At which strain along [0001] under uniaxial stress does the refractive index at 193 nm of WSi2 (P6_222) come to 2.677, within 0.002? We answer this with r2SCAN (shifted to the HSE06 gap) calculations in VASP. Runs are available at -1, 0, +1 and +2 % and at no other setting.

At 0 %, the first calculation yields 2.778. Since the value exceeds the target and one run gives no direction, we add a run at +2 %. It returns 2.671. The target lies between the results at 0 % and +2 %, so we run at +1 %, between them. It gives 2.682. The search ends without a suitable setting. The target of 2.677 lies between the results for +1 % and +2 %, which are neighbours, but neither falls within the tolerance. The closest is +1 %, with 2.682, and a straight line between the two results reaches the target at about +1.5 %.

The table that follows summarizes the runs above, ordered as we make them.

```
strain (%),refractive index at 193 nm
0,2.778
2,2.671
1,2.682
```